At which biaxial strain in the (0001) plane does the minimum direct gap of Ga3InO6 (R3) come to 3.84 eV, within 0.03 eV? Calculations with GLLB-SC in GPAW are used to answer this. The calculations use geometries relaxed earlier with PBEsol. Only the following settings can be computed: -1.2, 0, +1.2 and +2.4 %.

A first run at 0 % yields 4.28 eV. The result lies above the target. With only one run the trend is unknown, so +2.4 % is tried next and gives 3.85 eV. This meets the target within the tolerance. The search ends after two runs.